Using PBE+D3(BJ) in VASP, we look for the biaxial strain in the (0001) plane that brings the mean nearest-neighbour distance of VMoSe2S2 (P-6m2) to 2.4559 Å, with a tolerance of 0.0010 Å. The available settings are limited to -1.2, 0, +1.2 and +2.4 %.

We start at -1.2 % and get 2.4277 Å. Our current value is too low, and stretching a crystal usually moves its atoms apart. The search therefore moves to 0 %, which gives 2.4363 Å.

A straight line through the last two runs reaches the target at about +2.7 %. The nearest setting available is +2.4 %, which gives 2.4553 Å. That meets the target: at +2.4 % the value is 2.4553 Å, close enough to 2.4559 Å, after three runs in total.